Exercise: at which number of layers does the minimum direct gap of SnSe2 (CdI2 type) reach 0.927 eV, within 0.004 eV? Calculations with PBE+D3(BJ) in VASP answer this. Only the settings 1, 2, 3 and 5 layers can be used for runs.

At 1 layer, the first run gives 1.112 eV. Result of the first run: too high, at the end of the range. Hence the search continues on the one remaining side, with 3 layers, which gives 0.915 eV. Between 1 layer and 3 layers the result crosses the target, so the next setting is 2 layers. It gives 0.924 eV. Close enough to 0.927 eV, within the tolerance. Done.